At what biaxial strain in the (0001) plane does the minimum direct gap of Ga6In2Se5S3 (P3m1) come to 1.09 eV, within 0.02 eV? Calculations with vdW-DF-cx in SIESTA will settle this. For the structures themselves we relied on a previous relaxation with r2SCAN+D3(BJ). We should keep in mind that runs can only be made at the following settings: -2.25, -1.5, -0.75 and 0 %.

The first calculation is done at 0 %. It gives 0.78 eV.

The first run used a setting at one end of the available range, and its value came out too low. Only settings on one side remain, so the next run uses -1.5 %. It gives 1.08 eV. This is within the tolerance, and the search is complete after two runs.